Setting the density of HfNiSi (half-Heusler) by adjusting the pressure

The aim is to find the pressure giving HfNiSi (half-Heusler) a density of 9.9 g/cm³, accurate to 0.1 g/cm³. Each run is a PBE calculation in VASP. Only the settings 0, 4, 8 and 16 GPa are available for runs.

Starting at 4 GPa, the result is 9.3 g/cm³.

The current value is too low. It is known that pressure raises the density, so 16 GPa is the sensible next step. The run at 16 GPa gives 9.9 g/cm³. That is within the tolerance, and the search is complete.